This search goes through 9 films with (100) faces that contain sulfur, calculating one ionisation energy at a time with HSE06 in VASP, until one comes within 0.1 eV of 5.6 eV. The crystal structures were relaxed beforehand with r2SCAN, a different method from the one used for these calculations. For each candidate we already have the band gap from previous calculations:

| candidate | crystal structure | film | band gap (eV) |
|---|---|---|---|
| SnPbTeS(100) | Pmmn | 8.7 Å | 0.98 |
| MgNb2S4(100) | Pnnm | 5.7 Å | 0.79 |
| Zn5TeS4(100) | I-4m2 | 5.9 Å | 2.29 |
| TlS(100) | I4/mcm | 7.7 Å | 2.13 |
| GaInS3(100) | C2/m | 8.0 Å | 2.62 |
| ThSO(100) | P4/nmm | 3.9 Å | 4.45 |
| CdHg4S5(100) | Imm2 | 6.2 Å | 1.89 |
| InCd2CuS4(100) | I-42m | 5.6 Å | 2.11 |
| Cd3SeS2(100) | Imm2 | 8.4 Å | 2.55 |

In earlier results for films with (100) faces that contain sulfur, the band gap and the ionisation energy mostly rise together, so a larger band gap points to a higher ionisation energy. This guides the choice.

We begin with Cd3SeS2(100). Its ionisation energy comes out as 6.5 eV.

Too high. The next choice is InCd2CuS4(100), with a smaller band gap of 2.11 eV, and it yields 5.6 eV.

The search ends here, as this crystal matches what we were looking for.